## Matching a wanted work function across films with (001) faces that contain arsenic

Which of 8 films with (001) faces that contain arsenic has a work function of 4.95 eV, within 0.05 eV? We calculate the work function for one candidate at a time, with r2SCAN in VASP 6.6.1. Earlier calculations give the mean nearest-neighbour distance of each candidate. The table lists them.

| candidate | crystal structure | film | mean nearest-neighbour distance (Å) |
|---|---|---|---|
| PdAs2(001) | Pa-3 | 12.0 Å | 2.438 |
| LiCoAs(001) | P4/nmm | 18.2 Å | 2.438 |
| YAs(001) | rock salt | 17.2 Å | 2.882 |
| PdPtAs4(001) | P2_1/c | 9.0 Å | 2.441 |
| NiAs2(001) | Pnnm | 3.6 Å | 2.269 |
| RuAs(001) | Pnma | 12.7 Å | 2.449 |
| PtSbAs(001) | P2_13 | 15.6 Å | 2.532 |
| AlAs(001) | rock salt | 10.5 Å | 2.549 |

The choice follows a trend from earlier results for films with (001) faces that contain arsenic: a larger mean nearest-neighbour distance mostly comes with a smaller work function. The search begins with PdAs2(001), at a work function of 5.11 eV. This is too high. So we pick a crystal with a larger mean nearest-neighbour distance: RuAs(001), with 2.449 Å. It gives 5.00 eV. That matches the target of 4.95 eV, and we stop here after two runs.